Among 9 crystals that contain selenium, one with a minimum direct gap of 2.3 eV ± 0.1 eV is sought. Each candidate is calculated in turn, using TPSS in VASP. Geometry relaxation was done separately, with r2SCAN. For each candidate the mean atomic mass is known in advance:

| candidate | structure | mean atomic mass (u) |
|---|---|---|
| Pb3Se2S | Immm | 135.27 |
| Pb2SeS | P4/nmm | 131.36 |
| MgZn2Se3 | Imm2 | 65.33 |
| MgAg2SnSe4 | I-42m | 84.33 |
| Mg2SeS | Pmmn | 39.91 |
| Zn3SeS2 | P3m1 | 56.54 |
| Ga2CuAgSe4 | I-4 | 78.34 |
| Mg6Te4SeS | P3 | 63.94 |
| MgZn5Se3S3 | P3m1 | 57.02 |

Guide for the choice: in earlier results on crystals that contain selenium, those with a higher mean atomic mass mostly had a smaller minimum direct gap.

1. The first candidate is Ga2CuAgSe4, with a minimum direct gap of 0.3 eV.
2. The value is too low. Mg2SeS, with a lower mean atomic mass of 39.91 u, comes next and gives 2.3 eV.

This is the crystal that was sought. The search ends.